The aim was to find which of 13 crystals of space group R-3c had an effective electron mass of 0.72 mₑ, within 0.03 mₑ. The effective electron mass was calculated with r2SCAN in VASP 6.6.1, one candidate at a time. Before these calculations, all structures had been relaxed using PBEsol.

The minimum direct gap of each candidate was known from earlier calculations and is listed in the table below.

\begin{tabular}{lr}
\hline
candidate & minimum direct gap (eV) \\
\hline
GaBO3 & 4.98 \\
AlInO3 & 2.78 \\
ZnCO3 & 5.26 \\
PtPb4O6 & 0.60 \\
ZrPb4O6 & 1.88 \\
YAlO3 & 5.78 \\
Cr2O3 & 2.53 \\
Ga2S3 & 1.36 \\
AlBiO3 & 3.12 \\
AlBO3 & 6.92 \\
AlGaO3 & 3.76 \\
LaAlO3 & 4.60 \\
YScO3 & 4.44 \\
\hline
\end{tabular}

Among crystals of space group R-3c, a larger minimum direct gap had mostly gone with a larger effective electron mass in earlier results, and the candidates were chosen accordingly. The first candidate, Ga2S3, gave an effective electron mass of 0.11 mₑ. The value lay below the target. AlBiO3, with a larger minimum direct gap of 3.12 eV, was calculated next and gave 0.44 mₑ. Following a straight line through the two latest results, the target lay at a minimum direct gap of about 4.61 eV. LaAlO3, at 4.60 eV, was the nearest of those left and gave 0.79 mₑ. A linear estimate through the last two results suggested a minimum direct gap near 4.30 eV. The nearest remaining candidate, YScO3 at 4.44 eV, yielded 0.72 mₑ. The result matched the target of 0.72 mₑ within the tolerance, so this crystal was the one sought.